At which pressure does the density of Na2H2SeO (Pm) reach 3.4 g/cm³, within 0.1 g/cm³? We answer this with LDA calculations in GPAW. Runs can be performed at 0, 4, 8 and 12 GPa, but not at any intermediate setting.

Our first run is at 0 GPa and gives 2.7 g/cm³.

The value we have is too low, and pressure raises the density. This places the next run at 8 GPa, which returns 3.4 g/cm³.

The result falls within the tolerance, and no further runs are needed.